The task: find the pressure at which ZrTiSi2 (Pmmm) has a lattice parameter b of 3.8246 Å, within 0.0020 Å. We calculate with optB88-vdW in CP2K. The answer has to come from a fixed set of settings, because runs are possible only at 0, 4, 8, 12 and 16 GPa.

A first calculation at 0 GPa gives 3.8531 Å. The value so far is too high. Since pressure usually shortens the lattice parameters, we move to 8 GPa, which gives 3.8388 Å.

We fit a straight line to the last two runs and read off about 15.9 GPa. The run at 16 GPa, nearest to that, gives 3.8104 Å. If we draw a straight line through the last two results, it hits the target near 12.0 GPa. At 12 GPa, the nearest setting, we obtain 3.8244 Å. We are now within the tolerance, so no further run is needed. The search takes four runs in total.